## A search among crystals of three elements for a given effective electron mass

This section reports on a search among 8 crystals of three elements for one with an effective electron mass of 0.343 mₑ, with a tolerance of 0.010 mₑ. Each candidate is calculated in turn with PBE+D4 in CP2K 2026.2. The structures used here were relaxed beforehand with PBE+D3(BJ).

The table below records the band gap of the candidates, taken from earlier calculations.

| candidate | band gap (eV) |
|---|---|
| Ga4TeSe3 (P3m1) | 0.41 |
| AlB5N6 (R32) | 3.73 |
| B4PN3 (Pmm2) | 0.55 |
| As4Se3S3 (Cm) | 0.75 |
| GaIn3Se4 (Cm) | 0.32 |
| In3Se2S (Cm) | 0.42 |
| MgZnBr4 (P2/m) | 3.27 |
| Al2PN (P-6m2) | 0.39 |

Earlier results for crystals of three elements show that those with a larger band gap mostly have a larger effective electron mass, and this guides the choice of candidates.

The first candidate is Ga4TeSe3, whose effective electron mass comes out as 0.081 mₑ. Since the value falls short of the target, the next candidate was chosen with a larger band gap. This is As4Se3S3, at 0.75 eV, and the result was 0.173 mₑ. The result lies below the target. Accordingly, MgZnBr4 was selected, whose band gap of 3.27 eV is larger. Its calculation yielded 0.341 mₑ. The result matches the target of 0.343 mₑ, so this is the crystal that was looked for.